**Screening crystals of space group R-3m for a target density**

The question is which of 10 crystals of space group R-3m reaches a density of 6.320 g/cm³, within 0.200 g/cm³. We answer it by calculating one candidate after the other with PBE in VASP.

Before any calculation, we already know the mean atomic mass of each candidate, as listed below.

```json
[
  {"candidate": "NaV", "mean atomic mass (u)": 37},
  {"candidate": "Zr2Si", "mean atomic mass (u)": 70},
  {"candidate": "GaSb3", "mean atomic mass (u)": 109},
  {"candidate": "SbTe2O3", "mean atomic mass (u)": 71},
  {"candidate": "Cr", "mean atomic mass (u)": 52},
  {"candidate": "K2Ru2B", "mean atomic mass (u)": 58},
  {"candidate": "RbNa2", "mean atomic mass (u)": 44},
  {"candidate": "ZnCd2Te3", "mean atomic mass (u)": 112},
  {"candidate": "B6N", "mean atomic mass (u)": 11},
  {"candidate": "Mn2RuSe4", "mean atomic mass (u)": 75}
]
```

A useful guide comes from earlier results for crystals of space group R-3m. Those with a higher mean atomic mass mostly have a higher density, so we pick candidates with this in mind.

First we calculate Mn2RuSe4 and find 6.743 g/cm³. Too high, then, and so the next candidate should have a lower mean atomic mass. We take Zr2Si (70 u) and find 5.368 g/cm³. The result is below the target. We therefore try SbTe2O3, with a higher mean atomic mass of 71 u, and obtain 6.519 g/cm³. This is the crystal we were looking for, and the search ends here after three runs.